## Search over biaxial strain in the (001) plane for a target volume per atom in ZrIr3 (Cu3Au type)

For ZrIr3 (Cu3Au type), we searched for the biaxial strain in the (001) plane at which the volume per atom equals 15.5 Å³ to within 0.1 Å³, using PET-OMAD-S as implemented in UPET 0.3.1. The setting can take only the values -1.5, 0, +1.5 and +3 %, and no other values were available for the calculations.

At 0 %, the first calculation yields 15.2 Å³. Our value is too low. We know that stretching a crystal usually gives it more volume, so the next setting to try is +3 %, and it yields 15.7 Å³. A straight line through the last two runs reaches the target at about +1.8 %. The nearest available setting is +1.5 %, which gives 15.4 Å³. This is within the tolerance, so the search is complete.